We look for a change in volume per atom of -3.611 %, within 0.200 %, among 9 point defects in crystals that contain tellurium. Each candidate is calculated in turn with GFN1-xTB in tblite.

The table below collects the distance to the site's neighbours for every candidate, as found in earlier calculations.

| candidate | crystal structure | defect | mean distance to neighbours (Å) |
|---|---|---|---|
| Mo3TeSe4S | Cm | Sb-doped, cell of 27 atoms | 2.7527 |
| Mo4TeSe4S3 | Cm | As-doped, cell of 24 atoms | 2.6051 |
| Mo4TeSe5S2 | P3m1 | 6.67% Cl | 2.9062 |
| Be4Te3Se | P-43m | As-doped, cell of 32 atoms | 2.2641 |
| Bi4TeSe | P-3m1 | 16.7% Br | 3.2670 |
| CdPb3Te4 | R-3m | In-doped, cell of 32 atoms | 3.1396 |
| BeTe | zinc blende | 12.5% S | 2.2424 |
| WMo3TeSe7 | Cm | As-doped, cell of 24 atoms | 2.6048 |
| W4TeS7 | P3m1 | P-doped, cell of 36 atoms | 2.4787 |

Among point defects in crystals that contain tellurium, a larger distance to the site's neighbours has mostly gone with a larger change in volume per atom in earlier results. The search uses this to pick candidates.

1. The first candidate is P-doped W4TeS7, with a change in volume per atom of -0.644 %.
2. That is above the target, so the next candidate has a smaller distance to the site's neighbours: BeTe with 12.5% S, at 2.2424 Å. It gives -3.732 %.

This crystal is the one that was looked for, so the search stops here.